Search log for AgAuSb2 (Cmmm): which pressure gives a mean nearest-neighbour distance of 2.909 Å, with a tolerance of 0.001 Å? Each point is an LDA calculation in VASP 6.6.1. Of all possible settings, only 0, 1.5, 3 and 4.5 GPa can be used in a run.

The search starts at 1.5 GPa, which gives 2.900 Å.

Result too low at this point. It is known that pressure usually brings the atoms closer together. Following that, 0 GPa was tried and gave 2.909 Å. Close enough to 2.909 Å. Done after two runs.